# The density of states near the Fermi level of films that contain nickel: locating a target value

Among 8 films that contain nickel, one is to be found whose density of states near the Fermi level equals 0.414 states/eV per atom within a tolerance of 0.030 states/eV per atom. The candidates are calculated one after another, with PBEsol in the unnamed code.

Earlier calculations provide the mean nearest-neighbour distance for every candidate, as given in the following table.

```
candidate              crystal structure                     film  mean nearest-neighbour distance (Å)
Ni2PtRu3(100)                       Pmma                    7.4 Å                               2.4762
Al2Ni9Si16(311)                        –  15 Å, Al at the surface                               2.2855
NiSi2(311)                      fluorite                    4.9 Å                               2.2835
Ni9Si16Ge2(311)                        –  15 Å, Ge at the surface                               2.2906
NiPdGe2(010)                      P2_1/m                    3.5 Å                               2.3982
Fe3Ni2Pt(100)                       Pmma                    3.6 Å                               2.4022
Al13Co6Ni3Ir6Si2(110)                  –   8 Å, Si at the surface                               2.3828
NiCuAgSn(010)                     P2_1/m                    8.6 Å                               2.5867
```

Earlier results for films that contain nickel show that those with a larger mean nearest-neighbour distance mostly have a higher density of states near the Fermi level. This is used to guide the choice of the next candidate.

The search is begun with NiCuAgSn(010), for which 0.477 states/eV per atom is obtained. This is too high, so a crystal with a smaller mean nearest-neighbour distance is taken next: Ni2PtRu3(100), whose mean nearest-neighbour distance is 2.4762 Å. It gives 1.704 states/eV per atom. Against expectation, Ni2PtRu3(100) has taken the search further from the target. Thus the mean nearest-neighbour distance alone does not decide the outcome, and further candidates must be tried. Since the result exceeds the target, the next candidate should have a smaller mean nearest-neighbour distance. NiSi2(311) is chosen (2.2835 Å), and 0.434 states/eV per atom is obtained. This result is within the tolerance of the target, so the search among the crystals is complete.